The question is which of 14 films with (010) faces has a surface energy of 3.24 J/m². A tolerance of 0.10 J/m² is allowed. Each candidate is calculated one at a time with PET-OMAD-S+D3(BJ) in UPET.

The mean nearest-neighbour distances below are taken from earlier calculations, one per candidate.

| candidate | crystal structure | film | mean nearest-neighbour distance (Å) |
|---|---|---|---|
| AlGa2As3(010) | Imm2 | 12.1 Å | 2.4205 |
| ZnCdSe2(010) | Cm | 10.3 Å | 2.4480 |
| HfO2(010) | P2_1/c | 10.3 Å | 2.0152 |
| Al5InP6(010) | Cm | 11.7 Å | 2.3454 |
| ZrO2(010) | P2_1/c | 10.5 Å | 2.0277 |
| ZnGeN2(010) | P2_1/c | 9.6 Å | 1.8536 |
| MgZn3O4(010) | Cm | 6.6 Å | 1.8993 |
| TaVO5(010) | P2_1/m | 9.3 Å | 1.7861 |
| Mg3ZnO4(010) | C2/m | 4.5 Å | 2.0244 |
| Mg2CdSe3(010) | Cc | 12.7 Å | 2.5286 |
| Al2InP3(010) | Imm2 | 5.9 Å | 2.3635 |
| AlBN2(010) | Pmc2_1 | 10.0 Å | 1.6493 |
| YSc2In2N5(010) | Imm2 | 4.7 Å | 2.2073 |
| BaCSNCl(010) | P2_1/m | 6.9 Å | 1.9562 |

Among films with (010) faces, a larger mean nearest-neighbour distance mostly goes with a lower surface energy. Earlier results show this. We use it to pick the next candidate.

The search begins with ZnCdSe2(010). It gives 0.55 J/m². This is too low. So a crystal with a smaller mean nearest-neighbour distance comes next. That is AlBN2(010), with a mean nearest-neighbour distance of 1.6493 Å. It gives 3.25 J/m². This matches the target of 3.24 J/m². The crystal sought is found after two runs.